Among 8 crystals of two elements, the aim is to find one whose longitudinal speed of sound is 4.168 km/s, within 0.100 km/s. Each candidate is calculated in turn with rSCAN using GPAW.

The following values of volume per atom come from earlier calculations on the candidates.

```
candidate    structure  volume per atom (Å³)
CuCl       zinc blende                  19.2
AlAs       zinc blende                  22.9
RbBr         rock salt                  41.3
BaCl2         fluorite                  33.1
CuI        zinc blende                  27.7
AlN          rock salt                   8.2
CuBr       zinc blende                  22.8
InAs       zinc blende                  28.4
```

The choice is guided by a trend seen in earlier results for crystals of two elements: those with a larger volume per atom mostly show a lower longitudinal speed of sound.

First, BaCl2 is calculated. Its longitudinal speed of sound is 3.782 km/s.

Since the value is too low, the search turns to a smaller volume per atom, choosing InAs (28.4 Å³). It gives 4.154 km/s.

Since the value is within the tolerance, this crystal is the answer, and no further crystals need to be checked.